Among 15 crystals that contain titanium, the one with a density of 6.11 g/cm³, within 0.20 g/cm³, was sought. The density was calculated for one candidate at a time with PBEsol in CP2K.

For all candidates, the mean atomic mass is known in advance, as listed below.

```
candidate,mean atomic mass (u)
BaNaTiBiO6 (F-43m),51.3
Ti3TaO8 (Pmmm),37.7
Ti2InN (R3m),56.1
TiSiGeO6 (P2),27.2
HfTi3WC5 (R3m),56.6
ZrTi3Si4 (P2_1/m),43.4
TiNb4N5 (C2/m),49.0
Zr3TiSe8 (I-42m),79.4
SrTiO3 (Amm2),36.7
TiSnPb2O6 (R3m),67.7
Ti2AlGa (Cmmm),48.1
Ti2TaGe6 (C222),79.2
HfTi2SiO8 (Immm),35.9
BaTiO3 (Amm2),46.6
Y2Ti2S2O5 (I4/mmm),38.0
```

In the search, use was made of the tendency, seen in earlier results for crystals that contain titanium, of a higher mean atomic mass to go mostly with a higher density.

First, Y2Ti2S2O5 was calculated, yielding a density of 4.32 g/cm³. As the value fell short of the target, Ti2InN, whose mean atomic mass is higher at 56.1 u, was calculated next and gave 6.62 g/cm³. The two most recent results, joined by a straight line, point to a mean atomic mass of roughly 52.1 u. BaNaTiBiO6, with 51.3 u, is the nearest remaining candidate, and its calculation gave 6.25 g/cm³. The result matches the target of 6.11 g/cm³, and the search among the crystals was ended.